The task is to find the shear strain between [100] and [010] at which Nb4Cr4CN3 (Amm2) has a mean nearest-neighbour distance of 2.0492 Å, to within 0.0009 Å. The mean nearest-neighbour distance is calculated with SevenNet-0 in SevenNet. We are restricted to runs at 0, +2.25, +4.5 and +6.75 %.

We start at 0 %. The result is 2.0543 Å. Next comes +4.5 %, which gives 2.0430 Å. It is chosen because the first run, made at the extreme setting, gave a value that was too high, so only settings on the opposite side are left to try.

From a straight line through the two latest points, the target should be near +2.0 %. At +2.25 %, the nearest possible setting, we get 2.0487 Å. The search is therefore complete after three runs, with the result within the tolerance.